## Searching over the biaxial strain in the (11-20) plane for a chosen density of HgTe (P3_221)

The question is at which biaxial strain in the (11-20) plane the density of HgTe (P3_221) reaches 8.420 g/cm³, within 0.030 g/cm³. I answered it with calculations using r2SCAN in the unnamed code. Settings other than -2, -1, 0, +1 and +2 % could not be run, so only those values are covered.

The first run, at 0 %, gives 8.315 g/cm³.

The value so far is too low. Since stretching a crystal usually lowers its density, the next setting to try is -1 %, which gave 8.439 g/cm³.

With that, the target is met within tolerance and no further runs are needed.